Which crystal, of 11 crystals of space group Pm-3m, reaches a mean nearest-neighbour distance of 2.530 Å, within 0.050 Å? Candidates are calculated singly with MS2 in GPAW.

The table lists the known mean atomic mass for each candidate.

| candidate | mean atomic mass (u) |
|---|---|
| Ga3AlN4 | 37 |
| BaB6 | 29 |
| CaP6 | 32 |
| SrB6 | 22 |
| Te | 128 |
| Ga4C | 58 |
| Ge | 73 |
| Bi | 209 |
| YB6 | 22 |
| In | 115 |
| CaB6 | 15 |

For crystals of space group Pm-3m, earlier results link a higher mean atomic mass to a larger mean nearest-neighbour distance in most cases, which helps pick the next candidate.

Starting with SrB6 gives 1.894 Å.

Below the target. In has a higher mean atomic mass, 115 u, and gives 2.998 Å.

Linear estimate: a mean atomic mass of about 76 u. Nearest remaining candidate: Ge, at 73 u. Result: 2.661 Å.

The last two results, joined by a straight line, reach the target at a mean atomic mass of about 57 u. Of those left, Ga4C (58 u) is closest. It gives 2.332 Å.

After four runs, no match has been found. The results and the guiding rule place the mean atomic mass of the wanted crystal between 58 u and 73 u, but no untried candidate lies in that interval. The nearest value came from Ge: 2.661 Å.